# Searching crystals of space group I-4m2 that contain arsenic for a wanted Debye temperature

The goal is a Debye temperature of 337.37 K, within 3.00 K. The candidates are 10 crystals of space group I-4m2 that contain arsenic. We calculate them one after the other with PET-MAD-S 1.6, using UPET.

The table below shows the volume per atom for each candidate. These values come from earlier calculations.

```
candidate   volume per atom (Å³)
Al8Sb4AsP3                 25.07
Al5As4P                    22.43
AlGa2As3                   22.86
Al2GaSbAs2                 25.01
In5As4P                    27.86
Ga3SbAs2                   24.77
Al2GaBiAs2                 25.75
Al5Sb3As2                  26.76
Ga5As4P                    22.28
AlGa2As2P                  21.97
```

For crystals of space group I-4m2 that contain arsenic, earlier results show that a larger volume per atom mostly goes with a lower Debye temperature. We use this to pick the next candidate.

For In5As4P, the first candidate, the Debye temperature is 235.65 K. This is too low. So we pick a crystal with a smaller volume per atom: AlGa2As3, with 22.86 Å³. It gives 338.66 K. This matches the target of 337.37 K. The search ends here.